The share of Sb replaced by As at which the mean nearest-neighbour distance of InSb (zinc blende) reaches 2.684 Å, within 0.009 Å, is sought. It is determined by calculations with PET-OMat-S+D3(BJ) in UPET. No settings other than 0, 25, 50, 75 and 100 % are available for runs.

A first calculation is made at 50 %, with the result 2.713 Å. As the result is too high and a single run does not indicate the direction, a second calculation is performed at 75 %, yielding 2.683 Å. The tolerance is met, and no further runs are needed. In all, two runs were made.